## Picking a crystal by formation energy from among crystals of space group C222

We have 11 crystals of space group C222, and we want the one whose formation energy comes to −1.557 eV/atom, give or take 0.030 eV/atom. Each candidate gets its own MACE-MPA-0 calculation in MACE 0.3.16. From earlier calculations, we already know the volume per atom of each candidate:

\begin{tabular}{lr}
\hline
candidate & volume per atom (Å³) \\
\hline
AlGaInSb2As & 23.9 \\
CuAgSn8 & 25.5 \\
Al8Cu3Ag & 15.7 \\
MgZn8CuO10 & 12.4 \\
SrLa3Si8 & 21.7 \\
AuPdSn8 & 25.4 \\
CuPdSn8 & 24.6 \\
AgPdSn8 & 25.5 \\
Al2B4P5N & 13.0 \\
Zr2Ni2PtRuSi4 & 14.8 \\
Ti2VSi4Ge2 & 14.2 \\
\hline
\end{tabular}

For crystals of space group C222, earlier results suggest that a larger volume per atom mostly goes with a higher formation energy. That tells us which candidate to try.

First up is CuPdSn8, with a formation energy of −0.109 eV/atom.

The result exceeds the target. The next choice, MgZn8CuO10, has a smaller volume per atom of 12.4 Å³ and gives −1.574 eV/atom.

This is the crystal we were looking for, so the search ends here.